Which of 13 films that contain gallium comes to an ionisation energy of 4.806 eV, give or take 0.090 eV? To find out, PW91 calculations in GPAW are run for one candidate at a time. The geometries are taken from an earlier relaxation carried out with PBEsol. Earlier calculations give the band gap of each candidate, as listed in the table below.

| candidate | crystal structure | film | band gap (eV) |
|---|---|---|---|
| GaInAsP(11-20) | P3m1 | 4.1 Å | 1.894 |
| Al2Ga2In2As3P3(100) | – | 8 Å, P at the surface | 1.089 |
| Al3GaSb3P(010) | Cm | 4.2 Å | 1.538 |
| AlGaInSb3(11-20) | P3m1 | 8.9 Å | 0.740 |
| Ga2AsP(11-20) | R3m | 7.8 Å | 1.151 |
| AlGa2InS6(010) | Cm | 7.4 Å | 0.681 |
| TaGaO4(110) | I4_1/amd | 9.1 Å | 3.436 |
| GaIn2As3(100) | Imm2 | 8.4 Å | 0.963 |
| Al2Ga3InSb6(10-10) | P31m | 6.6 Å | 0.551 |
| Ga2O3(100) | C2/m | 17.9 Å | 2.281 |
| Ga2PN(100) | Pmn2_1 | 7.0 Å | 1.966 |
| GaAlAs2(11-20) | R3m | 18.0 Å | 0.923 |
| AlGaInAs3(100) | – | 8 Å, As at the surface | 0.984 |

Earlier results for films that contain gallium point to a tendency for the ionisation energy to be higher when the band gap is larger, and the search makes use of this.

First to be calculated is Ga2AsP(11-20), which comes out at 5.119 eV.

As the result is too high, the search moves to a smaller band gap and takes GaAlAs2(11-20) (0.923 eV), which comes out at 5.034 eV.

Since the result lies above the target, the next candidate should have a smaller band gap. The crystal AlGa2InS6(010), with 0.681 eV, gives 5.214 eV.

The result for AlGa2InS6(010) moved away from the target, against the rule of thumb, so the band gap is clearly not all that counts. The search continues nonetheless. As the result is too high, the search moves to a smaller band gap and takes Al2Ga3InSb6(10-10) (0.551 eV), which comes out at 4.852 eV.

This result lies within the tolerance, and the crystal is the one sought.